## PtSe2 (CdI2 type): mean nearest-neighbour distance against shear strain between [1-100] and [11-20]

Problem: find the shear strain between [1-100] and [11-20] for which the mean nearest-neighbour distance of PtSe2 (CdI2 type) equals 2.492 Å within a tolerance of 0.001 Å. Calculations use r2SCAN+D3(BJ) in GPAW. Consider only 0, +1.8, +3.6 and +5.4 %, since runs at any other setting are not possible here.

The run at 0 % returns 2.513 Å. The first value is too high, and it was obtained at an end of the range. Only one direction is left. Setting +3.6 % gives 2.499 Å. A linear estimate based on the last two runs gives about +5.4 %. At +5.4 %, the nearest available setting, the result is 2.492 Å. The tolerance is satisfied, and the search is complete.